Tuning the work function of AlGaCo2 (P4/mmm) through the thickness of a film with (110) faces

The question for AlGaCo2 (P4/mmm) is this: at which thickness of a film with (110) faces does its work function come to 4.889 eV, within 0.010 eV? Calculations with LDA in GPAW 26.7.0 will tell us. Before these calculations were made, the crystal structures had been relaxed with a different method, PBE. The only settings at which we can run the calculation are 4.1, 6.1, 8.1 and 10.1 Å.

The first run, at 10.1 Å, gives 5.091 eV. A value that is too high at an end of the range tells us which way to go, since settings exist on one side only. The next step is 8.1 Å, and this run gives 5.090 eV. The direction was right and the step too short, so we continue to 4.1 Å and find 4.883 eV. That falls within the tolerance, so no further runs are needed, and the search is complete after three runs.

For reference, the runs discussed above are gathered in the following table in the order in which they were made.

| thickness (Å) | work function (eV) |
|---|---|
| 10.1 | 5.091 |
| 8.1 | 5.090 |
| 4.1 | 4.883 |